At which thickness of a film with (001) faces does the ionisation energy of MgF2 (rutile) reach 9.54 eV, within 0.01 eV? Calculations with HSE06+D3(BJ) in VASP are used to answer this question. All structures entered the calculations already relaxed, the relaxation having been done with PBEsol. Within this study, a crystal can be computed at 4.6, 7.6, 10.7 and 13.7 Å only.

A first calculation at 7.6 Å yields 9.46 eV. Because the value is below the target and its trend is not yet known, the next run is placed at 4.6 Å. It gives 9.18 eV. The change was in the wrong direction, and the next calculation is placed on the other side, at 10.7 Å. The result is 9.54 eV. The value is acceptably close to 9.54 eV, and no further runs are required.